The aim is to locate the strain along [010] under uniaxial stress for which the Fermi velocity of W2Mo (Fmmm) comes to 7.63 ×10⁵ m/s within 0.02 ×10⁵ m/s, using PBEsol in FLEUR MaX-R8.1. The crystal structures were relaxed beforehand with r2SCAN. The choice is restricted to -0.75, 0, +0.75 and +1.5 %, since those are the only settings at which runs can be made.

At −0.75 %, the first result is 7.75 ×10⁵ m/s. The first run used the setting at the very end of the range, and its result was too high, so the search continued with the settings on the only side left, beginning with 0 %. It gave 7.67 ×10⁵ m/s. The change was in the right direction, though not enough of it, so the next run continues to +1.5 %. The result is 7.47 ×10⁵ m/s. The target lies between the results at 0 % and +1.5 %, so the next run is at +0.75 %, in between, and it gives 7.57 ×10⁵ m/s. The search ends without a match. Between 0 % and +0.75 %, two adjacent settings, the result passes through 7.63 ×10⁵ m/s, but neither falls within the tolerance. The nearer of the two is 0 %, giving 7.67 ×10⁵ m/s, and a linear estimate places the target near +0.30 %.